# Density of ScAs (rock salt) as a function of biaxial strain in the (001) plane

The density of ScAs (rock salt) was to be brought to 4.84 g/cm³, within 0.02 g/cm³, by choice of the biaxial strain in the (001) plane. The runs used PBE in GPAW 26.7.0. The set of settings was fixed in advance at -2, -1, 0, +1 and +2 %, so runs could be made at these values only.

The search began at +2 %, which gave 4.68 g/cm³. With the value so far too low, the search moved to the side indicated by the physics, because stretching a crystal usually lowers its density. The run at +1 % gave 4.76 g/cm³. The last two runs, joined by a straight line, met the target near 0.0 %. The next run used 0 %, as near as was available, and gave 4.84 g/cm³. This was within the tolerance, and the search ended after three runs.